Setting the band gap of GaAs (zinc blende) by varying the biaxial strain in the plane normal to [001]

Sought: the biaxial strain in the plane normal to [001] that brings the band gap of GaAs (zinc blende) to 0.79 eV, within 0.03 eV. Each run uses r2SCAN in the unnamed code. Runs are restricted to -2.92, -2.23, -0.84, 0, +0.44, +0.99 and +2.5 %, and the search is confined to these settings.

Starting at 0 %, the result is 0.97 eV. Too high, but the direction is not yet clear from a single run. A second run at +2.5 % gives 0.57 eV. A linear estimate puts the target at roughly +1.12 %, so the next run is at +0.99 %, the closest setting. It gives 0.81 eV. Since the result is within the tolerance, the search ends.